For BeS (zinc blende), the pressure giving a lattice parameter a of 4.7098 Å, within 0.0060 Å, is located through PET-OMAD-S+D3(BJ) calculations in UPET. The answer must come from runs at 0, 3, 6 and 9 GPa, since these are the only settings that can be computed.

The first run, at 0 GPa, gives 4.7940 Å.

The value is too high. Since pressure usually shortens the lattice parameters, the next run uses 6 GPa, which gives 4.7069 Å.

This is close enough to 4.7098 Å. The search is complete.

Between the runs, interpolation gives about 5.80 GPa for exactly 4.7098 Å.